Search over biaxial strain in the (100) plane for a chosen density in Sn (I4_1/amd)

The density of Sn (I4_1/amd) is to be brought to 7.302 g/cm³ (tolerance 0.003 g/cm³) by varying the biaxial strain in the (100) plane. Each run uses PBEsol in the unnamed plane-wave code. Available settings for the runs: -0.8, 0, +0.8 and +1.6 %. No other values can be run.

At 0 % the first run gives 7.338 g/cm³.

With the value too high, +1.6 % is taken next, since stretching a crystal usually lowers its density. Obtained: 7.302 g/cm³. The target was 7.302 g/cm³, and this result is within tolerance. Done.